Target: a minimum optical phonon frequency of 56.3 cm⁻¹, within 1.0 cm⁻¹, among 11 crystals that contain cadmium. Each candidate is calculated with r2SCAN in the unnamed code, one after the other. For each candidate, the mean nearest-neighbour distance is already known from earlier calculations:

```
candidate,mean nearest-neighbour distance (Å)
Cd5Te4Se (R3m),2.7821
Cd4Te3Se (Pm),2.7499
Zn3CdS4 (P-4m2),2.3648
CdZnS2 (R3m),2.4016
Cd5Te2Se3 (R3m),2.6902
AlCd2AgSe4 (I-42m),2.4964
Cd6SeS5 (P3m1),2.5562
Mg2ZnCdSe4 (P3m1),2.5406
MgCdS2 (I-42d),2.4730
Zn2CdHgTe4 (R3m),2.7119
Cd2SnS3 (P-3m1),2.7673
```

In crystals that contain cadmium, the minimum optical phonon frequency is mostly lower when the mean nearest-neighbour distance is larger, as earlier results show. The search uses this trend to pick candidates. The first candidate is AlCd2AgSe4, with a minimum optical phonon frequency of 33.8 cm⁻¹. The result lies below the target. Next is CdZnS2, whose mean nearest-neighbour distance of 2.4016 Å is smaller, and the calculation gives 34.1 cm⁻¹. With the value too low, Zn3CdS4 follows, with a smaller mean nearest-neighbour distance of 2.3648 Å. It yields 55.6 cm⁻¹. This crystal is the one that was looked for, and the search ends after three runs.